The band gap of 8 crystals of space group R3m is calculated one candidate at a time, with HSE06+D3(BJ) in VASP 6.6.1, until one reaches 1.147 eV within 0.070 eV. Structures were relaxed beforehand with PBE+D3(BJ). For all candidates the mean atomic mass is known and listed below.

<table>
<tr><th>candidate</th><th>mean atomic mass (u)</th></tr>
<tr><td>Al2SeS</td><td>41.25</td></tr>
<tr><td>CdI2</td><td>122.07</td></tr>
<tr><td>GaSe</td><td>74.35</td></tr>
<tr><td>Zn2AsI</td><td>83.15</td></tr>
<tr><td>Cd2AsI</td><td>106.66</td></tr>
<tr><td>Hg2AsI</td><td>150.75</td></tr>
<tr><td>BiSbTe3</td><td>142.71</td></tr>
<tr><td>Zn2PI</td><td>72.16</td></tr>
</table>

Earlier results for crystals of space group R3m show that a higher mean atomic mass mostly goes with a smaller band gap. This guides the choice of candidates.

The first candidate is Cd2AsI, with a band gap of 0.536 eV.

The value lies below the target, so Zn2AsI is chosen for its lower mean atomic mass, 83.15 u. It yields 1.184 eV.

This is within the tolerance, and the search stops at this crystal after two runs.